At which share of Cd replaced by Zn does the Poisson's ratio of Cd5SeS4 (Imm2) come to 0.2999, within 0.0030? This is determined with PET-MAD-S 1.6 in UPET. Calculations are available only at 20, 60, 80 and 100 %.

At 80 %, the first run yields 0.3179. This exceeds the target, and a single point does not show which way to move. A run at 100 % gives 0.2993. This is within tolerance of the target, and the search ends.